### Worked example: a target formation energy among crystals of space group P6_3mc that contain carbon

Problem: 16 crystals of space group P6_3mc that contain carbon are candidates for a formation energy of 0.4311 eV/atom, within 0.0400 eV/atom. We calculate them one by one with PBE in GPAW 26.7.0.

Below, volume per atom for each candidate, taken from earlier calculations.

| candidate | volume per atom (Å³) |
|---|---|
| HfSi2C3 | 12.356 |
| HfTiC2 | 14.158 |
| GeSn2C | 22.618 |
| AlInCO | 12.629 |
| WC | 12.786 |
| SnC | 16.356 |
| TaGaC2 | 13.960 |
| NbGaC2 | 13.879 |
| TaInC2 | 15.688 |
| ReBC | 8.722 |
| AlTlCO | 13.761 |
| VGaC2 | 12.518 |
| NbSbC2 | 20.020 |
| NbTlC2 | 16.511 |
| MoSiC2 | 11.742 |
| VSiC2 | 11.128 |

Guide: in earlier results for crystals of space group P6_3mc that contain carbon, the formation energy is mostly higher where the volume per atom is larger.

First, GeSn2C. Its formation energy comes out as 0.6493 eV/atom.

Too high, so the next pick has a smaller volume per atom: NbTlC2, 16.511 Å³, giving 0.8019 eV/atom.

Against the rule of thumb, NbTlC2 lands further from the target. Clearly volume per atom alone does not decide, and we continue. Since the value is too high, NbGaC2 follows, its volume per atom being smaller at 13.879 Å³. It yields 0.3123 eV/atom.

A straight line through the last two results puts the target at a volume per atom of about 14.518 Å³. Of the crystals left, HfTiC2 comes nearest (14.158 Å³), and it gives -0.3802 eV/atom.

With HfTiC2, the result departs from the target despite the rule of thumb. Volume per atom is therefore not everything, and we proceed. Since the value is too low, SnC follows, its volume per atom being larger at 16.356 Å³. It yields 0.7376 eV/atom.

By a straight line through the last two points, the target needs a volume per atom near 15.753 Å³. TaInC2, with 15.688 Å³, is closest among the rest and yields 0.4583 eV/atom.

TaInC2 gives 0.4583 eV/atom, close enough to 0.4311 eV/atom. Six runs were needed.